Among 11 films with (110) faces we look for a crystal whose minimum direct gap is 1.127 eV to within 0.200 eV. Each candidate is calculated separately with r2SCAN, using the unnamed code.

Earlier calculations have already determined the mean nearest-neighbour distance of each candidate. These values are listed here.

| candidate | crystal structure | film | mean nearest-neighbour distance (Å) |
|---|---|---|---|
| KNaSe(110) | half-Heusler | 7.7 Å | 3.043 |
| SrGeF6(110) | Fm-3m | 8.9 Å | 1.868 |
| CdSiP2(110) | I-42d | 6.0 Å | 2.281 |
| Cs2SiF6(110) | Fm-3m | 12.5 Å | 2.003 |
| AgGaS2(110) | I-42d | 6.0 Å | 2.283 |
| CdGeAs2(110) | – | 8 Å, As at the surface | 2.458 |
| InSb(110) | zinc blende | 4.6 Å | 2.791 |
| Sr2HfSiO6(110) | Fm-3m | 5.5 Å | 1.915 |
| Cs3AlF6(110) | Fm-3m | 6.5 Å | 2.135 |
| HfNiGe(110) | half-Heusler | 12.3 Å | 2.464 |
| Sr2SnO4(110) | Cmce | 7.8 Å | 2.111 |

For films with (110) faces, earlier results suggest that a larger mean nearest-neighbour distance usually comes with a smaller minimum direct gap, so the choice follows that trend. For HfNiGe(110), chosen first, the result is 0.418 eV. The last value is too low. Choosing a smaller mean nearest-neighbour distance leads to AgGaS2(110), with a mean nearest-neighbour distance of 2.283 Å, which gives 2.381 eV. Linear estimate from the last two results: the target should lie at a mean nearest-neighbour distance near 2.399 Å. The closest remaining candidate is CdGeAs2(110), with 2.458 Å. Its result is 1.017 eV. Its result lies within the tolerance, so this is the crystal that was looked for.